Goal: a band gap of 0.81 eV for Si (P6_3/mmc), within 0.01 eV, by choosing the strain along [11-20] under uniaxial stress. Method: MS2, run in GPAW. Runs are available only at 0, +0.5, +1 and +1.5 %.

The first run, at 0 %, gives 0.89 eV. The search starts at the edge of the range of settings. That first value is already too high. So every remaining candidate lies on one side. Next comes +0.5 %. The result is 0.81 eV. The result is close enough to 0.81 eV. The search is complete after two runs.